## Volume per atom of Zr2SnC (P6_3/mmc) as a function of biaxial strain in the (0001) plane

r2SCAN calculations in VASP locate the biaxial strain in the (0001) plane that gives Zr2SnC (P6_3/mmc) a volume per atom of 17.91 Å³, within 0.03 Å³. We can run calculations only at -1.5, -0.75, 0, +0.75 and +1.5 %.

At 0 %, the first run yields 18.09 Å³. The current result is too high, and stretching a crystal usually gives it more volume. The search therefore tries -1.5 % next and obtains 17.76 Å³.

The linear estimate from the last two runs puts the target near -0.82 %. We run the closest setting, -0.75 %, and get 17.92 Å³. This lies within the tolerance around the target of 17.91 Å³, so the search stops after three runs.